**Solving for biaxial strain in the (100) plane at a prescribed density of Ti6CN5 (C2/m)**

The biaxial strain in the (100) plane is sought at which the density of Ti6CN5 (C2/m) comes to 5.374 g/cm³, within 0.010 g/cm³. The density is calculated with PBEsol in Quantum ESPRESSO. The admissible settings are -1, 0, +1 and +2 %, and no others.

First run, at +2 %: 5.298 g/cm³. The value is too low. Given that stretching a crystal usually lowers its density, the appropriate next setting is +1 %. The run with +1 % gives 5.369 g/cm³. This is within the tolerance, and the search ends.